**Pressure needed for a chosen band gap in GeO2 (P3_221)**

Which pressure brings the band gap of GeO2 (P3_221) to 5.29 eV within 0.01 eV? Runs with HSE06@PBE in GPAW 26.7.0 answer this. The relaxed structures come from PBEsol. We can only run the calculations at 0, 1.5, 3 and 4.5 GPa.

Starting at 4.5 GPa yields 5.37 eV. After a first run at the end of the range that came out too high, only one direction is left. 1.5 GPa gives 5.35 eV. Still short of the target. We go on to 0 GPa, which gives 5.29 eV. That is close enough to 5.29 eV. The search stops after three runs.